A crystal with a given change in volume per atom among point defects in crystals that contain selenium

Which of 12 point defects in crystals that contain selenium has a change in volume per atom of 3.490 %, within 0.200 %? The change in volume per atom is calculated with r2SCAN+rVV10 in VASP, one candidate at a time.

Earlier calculations give the distance to the site's neighbours of each candidate:

| candidate | crystal structure | defect | mean distance to neighbours (Å) |
|---|---|---|---|
| Ga2SeS | P-6m2 | Cl-doped, cell of 32 atoms | 2.64 |
| Sn3SeS5 | P3m1 | Te-doped, cell of 36 atoms | 2.85 |
| HgCdSe2 | P-4m2 | 25% Bi | 2.83 |
| SiSe2 | Ibam | Fe-doped, cell of 36 atoms | 2.34 |
| Pt2Se3S | P3m1 | 3.7% Br | 2.66 |
| TiSnSe4 | P-3m1 | 25% Bi | 3.25 |
| Ge3SnSe3S | Pm | Bi-doped, cell of 32 atoms | 2.78 |
| ZrSe2 | CdI2 type | In-doped, cell of 27 atoms | 2.76 |
| NbMo3Se8 | Pmm2 | Te-doped, cell of 24 atoms | 2.71 |
| InSe | R3m | 25% Au | 2.61 |
| GeSe | Pnma | Zn-doped, cell of 32 atoms | 2.38 |
| TiMoSe2S2 | P3m1 | As-doped, cell of 24 atoms | 2.53 |

Guide for the search: in earlier results for point defects in crystals that contain selenium, a larger distance to the site's neighbours mostly came with a larger change in volume per atom.

First comes Pt2Se3S with 3.7% Br, whose change in volume per atom is 0.233 %. This is too low, so the next candidate has a larger distance to the site's neighbours: Te-doped Sn3SeS5, at 2.85 Å. It gives 2.157 %. Too low, so we move to a larger distance to the site's neighbours. For TiSnSe4 with 25% Bi, with 3.25 Å, the result is 3.437 %. This is the crystal sought. It was found after three runs.